## Choosing a crystal with a set minimum direct gap from a group of crystals of three elements

I wanted to find out which of 11 crystals of three elements had a minimum direct gap of 1.938 eV, within 0.100 eV. The candidates were calculated one at a time with rSCAN in VASP 6.6.1. Before these calculations, all structures had been relaxed with PBE. The following table lists the candidates with their mean atomic mass, which did not need to be calculated.

```
candidate  structure  mean atomic mass (u)
CdZnS2        Pmc2_1                 60.48
LuNbO4         P-4m2                 55.31
ZnSiN2        Pna2_1                 30.37
In2SiO5         Pnma                 42.21
Mg2Cd3O5         R3m                 46.58
YScO3           P2/m                 36.37
AlIn4As5         R3m                 86.09
La2MgO4       I4/mmm                 52.30
ScIn5N6           Cm                 58.59
RbAgBr2        P-3m1                 88.29
Si3Ge3N8        R-3m                 29.59
```

Among crystals of three elements, a higher mean atomic mass had mostly come with a smaller minimum direct gap in earlier results, so this trend was followed when picking candidates.

1. I started with YScO3, which gave 4.433 eV.
2. Since the result was above the target, I moved to a higher mean atomic mass and took CdZnS2 (60.48 u). This gave 1.889 eV.

This crystal was therefore the one sought, found after two runs.